We look for the share of Si replaced by C at which Si (diamond) has a maximum zone-centre vibration frequency of 683.35 cm⁻¹. A result within 40.00 cm⁻¹ of this counts as a match. All runs use WC in SIESTA. The settings available to us are limited to 0, 37.5, 50, 87.5 and 100 %, so the search has to stay within these values.

Our first calculation is at 50 %, and the result is 817.60 cm⁻¹. So far the value is too high. To learn which way to move, we need a second point, and we take it at 87.5 %. The result is 1214.11 cm⁻¹. A straight line through the last two runs reaches the target at about 37 %. The nearest setting available is 37.5 %, and it gives 661.61 cm⁻¹. This is within the tolerance, so we stop. In total the search needed three runs.